The question is which of 12 zinc-doped crystals has a change in volume per atom of 0.99 %, within 0.10 %. I calculate the change in volume per atom with r2SCAN+D3(BJ) in the unnamed plane-wave code, one candidate at a time. Here is the distance to the site's neighbours for each candidate, as known from earlier calculations.

| candidate | crystal structure | defect | mean distance to neighbours (Å) |
|---|---|---|---|
| YGaO3 | P6_3cm | Zn-doped, cell of 30 atoms | 2.03 |
| GeS2 | P4_2/nmc | Zn-doped, cell of 24 atoms | 2.29 |
| InSe | R3m | Zn-doped, cell of 28 atoms | 2.80 |
| AlIn3N4 | Pm | Zn-doped, cell of 32 atoms | 2.08 |
| CdCu2SiS4 | Pmn2_1 | Zn-doped, cell of 32 atoms | 2.36 |
| TiAl2O5 | Cmcm | Zn-doped, cell of 48 atoms | 2.02 |
| In3Te4 | R-3m | Zn-doped, cell of 28 atoms | 2.91 |
| Ga4Te3S | Cm | Zn-doped, cell of 32 atoms | 2.56 |
| LaGaSe2O | Pca2_1 | Zn-doped, cell of 40 atoms | 2.43 |
| Ti3In | P6_3/mmc | Zn-doped, cell of 24 atoms | 2.86 |
| CdAg5Sn2 | Pmm2 | Zn-doped, cell of 32 atoms | 2.96 |
| Al5As2P3 | I-4m2 | Zn-doped, cell of 50 atoms | 2.42 |

Among zinc-doped crystals, a larger distance to the site's neighbours mostly goes with a smaller change in volume per atom, according to earlier results. That guides which candidate I try. For Zn-doped InSe, the first candidate, the change in volume per atom comes out at -3.51 %. The value is too low. Next is Zn-doped TiAl2O5, with a smaller distance to the site's neighbours of 2.02 Å, and it gives 1.21 %. A linear estimate places the target at a distance to the site's neighbours near 2.06 Å. Among the remaining crystals, Zn-doped AlIn3N4 with 2.08 Å is closest. It gives 0.93 %. This meets the target 0.99 % within the tolerance, and the search ends with this crystal.